Calculations with PBEsol in VASP 6.6.1 are used to establish the strain along [11-20] under uniaxial stress that gives GaN (wurtzite) an electronic permittivity of 6.072, to within 0.007. All crystal structures had first been relaxed with PBE before the values were calculated. The available settings are restricted to -1.2, 0, +1.2 and +2.4 %.

At +1.2 %, a value of 6.118 is obtained. As the result is too high and a single run does not indicate the direction, a second calculation is performed at −1.2 %, yielding 6.038. The last two runs, joined by a straight line, put the target at roughly −0.2 %. The run is made at 0 %, the nearest available setting, and gives 6.073. Agreement with the target within the tolerance is reached, and the search is closed, three runs having been made.